Calculations with PET-MAD-S 1.6 in UPET 0.3.1 are carried out on 13 crystals that contain titanium, one at a time, to find one with a volume per atom of 16.1 Å³, within 0.3 Å³.

The known values of mean atomic mass for the candidates are given below.

```
candidate             mean atomic mass (u)
HfTi3O8 (C2/m)                        37.5
TiCoSi (Pnma)                         45.0
TiNbCN (P4/mmm)                       41.7
Ti2VCN2 (I4/mmm)                      31.1
TiNb5C3N3 (Cm)                        49.2
Ti2VCN2 (C2/m)                        31.1
TiNbAl4 (P2)                          41.5
TiInRu2 (P4/mmm)                      91.2
TiCo (WC type)                        53.4
CsTiTlBr6 (P3m1)                      96.1
Sr2HfTiO6 (P4/mmm)                    49.8
HfTi2CN2 (Imm2)                       52.4
Ti2Al2RhIrRu2 (I4mm)                  80.9
```

Among crystals that contain titanium, a higher mean atomic mass has mostly been found together with a larger volume per atom in earlier results, and the search is directed accordingly.

1. The first candidate is Ti2VCN2 (C2/m), whose volume per atom comes out as 9.4 Å³.
2. Since the result falls short of the target, the next candidate should have a higher mean atomic mass. TiCo, at 53.4 u, is selected and yields 13.1 Å³.
3. From the last two results, a linear estimate indicates a mean atomic mass of approximately 71.5 u. The next candidate is therefore Ti2Al2RhIrRu2 (80.9 u), with the result 14.1 Å³.
4. This is too low, so a crystal with a higher mean atomic mass is chosen next: TiInRu2, with a mean atomic mass of 91.2 u. It gives 15.5 Å³.
5. On a linear estimate from the last two results, the target corresponds to a mean atomic mass of about 95.6 u. The candidate nearest to this is CsTiTlBr6, at 96.1 u, and the calculation gives 33.6 Å³.

No candidate remains to be evaluated within the expected interval. The results obtained and the selection rule place the mean atomic mass of the wanted crystal between 91.2 u and 96.1 u, and no untried candidate lies there. The nearest value found was 15.5 Å³, for TiInRu2.